### Matching a target maximum zone-centre phonon frequency without LO shift among crystals that contain gallium

The task is to find, among 11 crystals that contain gallium, one with a maximum zone-centre phonon frequency without LO shift of 743.83 cm⁻¹ ± 20.00 cm⁻¹. Candidates are calculated one by one with PET-OMAD-S in UPET 0.3.1.

The mean nearest-neighbour distance of each candidate is known from earlier calculations. The table lists it.

```
candidate             mean nearest-neighbour distance (Å)
AgGaS2 (I-42d)                                       2.34
ZrGa3 (Cu3Au type)                                   2.87
ScGaGe (P6_3/mmc)                                    2.68
GaIn2N3 (Imm2)                                       2.02
Mg2VGaP4 (I-4)                                       2.34
Al2GaIn3Sb6 (P3m1)                                   2.72
AlGaAg2S4 (I-4)                                      2.33
GaAgC (half-Heusler)                                 2.36
GaIn3Sb4 (P-43m)                                     2.73
NbGaC2 (P3m1)                                        2.02
Ga3AlAs4 (Pmm2)                                      2.45
```

For crystals that contain gallium, earlier results link mean nearest-neighbour distance and maximum zone-centre phonon frequency without LO shift. A larger mean nearest-neighbour distance usually comes with a lower maximum zone-centre phonon frequency without LO shift. The next candidate is chosen on this basis.

1. The first candidate is ZrGa3. Its maximum zone-centre phonon frequency without LO shift comes out at 217.82 cm⁻¹.
2. This is below the target. A candidate with a smaller mean nearest-neighbour distance is needed, and NbGaC2 (2.02 Å) is chosen. It gives 753.76 cm⁻¹.

This crystal meets the target of 743.83 cm⁻¹. The search stops here.